For Na2MgC2O6 (R-3), we search for the pressure that gives a density of 3.01 g/cm³, with a tolerance of 0.01 g/cm³. The calculations use r2SCAN in the unnamed code. You can pick from 0, 2.5, 5 and 7.5 GPa, and no other settings are possible for the runs.

The first run, at 0 GPa, gives 2.77 g/cm³. It helps to remember that pressure raises the density. Our value is too low, so 5 GPa is the next setting on the right side, and it gives 2.94 g/cm³. From the last two runs, a linear estimate puts the target at roughly 7.1 GPa. We run at 7.5 GPa, as close as we can get, and obtain 3.01 g/cm³. That falls within the tolerance, so the search is finished.

To keep track of what was done, the runs are summarised here in the order they were made.

| pressure (GPa) | density (g/cm³) |
|---|---|
| 0 | 2.77 |
| 5 | 2.94 |
| 7.5 | 3.01 |